Searching crystals that contain potassium for a target effective electron mass

Target: an effective electron mass of 0.46 mₑ, within 0.02 mₑ. Candidates: 9 crystals that contain potassium. Method: rSCAN in Quantum ESPRESSO 7.5, one crystal per run. Before these calculations, all structures had been relaxed with PBEsol.

The table below lists the band gap of each candidate, taken from earlier calculations.

| candidate | structure | band gap (eV) |
|---|---|---|
| RbKNiF6 | F-43m | 2.1 |
| KZnF3 | cubic perovskite | 4.8 |
| Cs2KLiCl4 | P4mm | 4.4 |
| K2PdBr4 | P4/mmm | 1.4 |
| K2PdBrCl3 | Amm2 | 1.6 |
| K2PdBr3Cl | Amm2 | 1.4 |
| K2PdCl4 | P4/mmm | 1.7 |
| KI | CsCl type | 4.0 |
| KLiTa2O6 | R32 | 2.7 |

Earlier results for crystals that contain potassium show that those with a larger band gap mostly have a smaller effective electron mass. We use this to guide the choice of the next candidate. First up is Cs2KLiCl4, with a calculated effective electron mass of 0.55 mₑ. To bring the value down toward the target, we try a larger band gap. KZnF3, at 4.8 eV, gives 0.46 mₑ. That result is within the tolerance, so this crystal is the one sought.